The aim is to find the biaxial strain in the (010) plane at which Al2In2SeS3 (Pm) has a volume per atom of 22.736 Å³ to within 0.050 Å³. Each run is a PBEsol calculation in VASP 6.6.1. Runs are restricted to -1.5, -0.75, 0, +0.75 and +1.5 %, with no intermediate settings possible.

Starting from +0.75 % gives 22.436 Å³. The current value is too low. It is known that stretching a crystal usually gives it more volume. Accordingly, +1.5 % comes next and yields 22.712 Å³. This meets the target within the tolerance, which ends the search.